# Looking for the right Debye temperature among crystals of space group Imma that contain oxygen

Here we have 9 crystals of space group Imma that contain oxygen, and we want the one whose Debye temperature is 547.0 K, within 10.0 K. We'll compute Debye temperature candidate by candidate with PBEsol in the unnamed plane-wave code.

For each candidate, the mean nearest-neighbour distance is already known from earlier calculations, as shown in the table.

\begin{tabular}{lr}
\hline
candidate & mean nearest-neighbour distance (Å) \\
\hline
Y2Cu2SeSO2 & 2.3068 \\
YAlO3 & 1.9545 \\
ScZnAlO4 & 1.9566 \\
MgGaInO4 & 2.0247 \\
LiPTeO6 & 1.7985 \\
Ca3GeO & 2.4893 \\
ZnAlInO4 & 1.9729 \\
LiTaTeO6 & 1.9984 \\
ZnAlGaO4 & 1.9361 \\
\hline
\end{tabular}

In crystals of space group Imma that contain oxygen, the trend from earlier results is that the Debye temperature is mostly lower where the mean nearest-neighbour distance is larger. We'll let that guide the choice.

We begin with YAlO3 and get a Debye temperature of 672.6 K.

Too high. Next is MgGaInO4, whose mean nearest-neighbour distance is larger at 2.0247 Å, and it gives 510.2 K.

A straight line through the last two results puts the target at a mean nearest-neighbour distance of about 2.0088 Å. The closest remaining candidate is LiTaTeO6, at 1.9984 Å, and it gives 541.4 K.

That's within the tolerance of the target, so we have found our crystal.